### Choice of biaxial strain in its plane to reach a specified band gap for PtSnS4 (single layer)

This section determines, by PBE calculations in GPAW 26.7.0, the biaxial strain in its plane that brings the band gap of PtSnS4 (single layer) to 1.282 eV with a tolerance of 0.006 eV. Calculations can be run only at the following settings: -1, 0, +1 and +2 %.

Run one is made at 0 % and gives 1.239 eV. The value is too low. With only one point there is no indication of direction, so a second run follows at -1 %, giving 1.193 eV. The last two points, joined by a straight line, meet the target at around +0.9 %. Taking the nearest available setting, +1 %, the result is 1.280 eV. This is within tolerance of the target, so the search ends here.